In this example we had 13 crystals that contain aluminium and wanted to find one with a band gap of 0.820 eV, within 0.100 eV. We calculated the band gap with PBEsol in Quantum ESPRESSO, one candidate at a time.

The following table shows the formation energy for each candidate, taken from earlier calculations.

```
candidate,formation energy (eV/atom)
LaYAl2O6 (P4/mmm),-3.3540
Al2GaP3 (Cm),-0.5193
Al2CO (P-4m2),-1.2544
AlGaSbP (P222_1),-0.2366
Al5In3As8 (P3m1),-0.3170
Ba2NbAlO6 (Fm-3m),-3.0570
Al4In2As5P (P3m1),-0.1776
AlGa2AsN2 (C222_1),-0.4346
ScAlAg2 (Heusler),-0.3756
Al8CoRh2IrRu4 (Cmmm),-0.7954
Zn2Al3GaO8 (R-3m),-2.4866
AlIn5As5N (Pm),-0.1032
TiAlCoCu (P4mm),-0.3619
```

Our choice was guided by earlier results for crystals that contain aluminium. In those, a higher formation energy had mostly come with a smaller band gap. The first candidate was Al5In3As8, and its band gap came out as 0.535 eV. This was too low, so next we chose a crystal with a lower formation energy: Al2GaP3, whose formation energy is −0.5193 eV/atom. It gave 1.461 eV. Using a linear estimate from the last two results, we expected the target at a formation energy of about −0.3793 eV/atom. Among the remaining candidates, ScAlAg2 was nearest, at −0.3756 eV/atom. It gave 0.000 eV. The last value was too low, so we looked for a lower formation energy. With −0.4346 eV/atom, AlGa2AsN2 fit, and it gave 0.893 eV. Since this matched the target of 0.820 eV closely enough, we had found the crystal we wanted.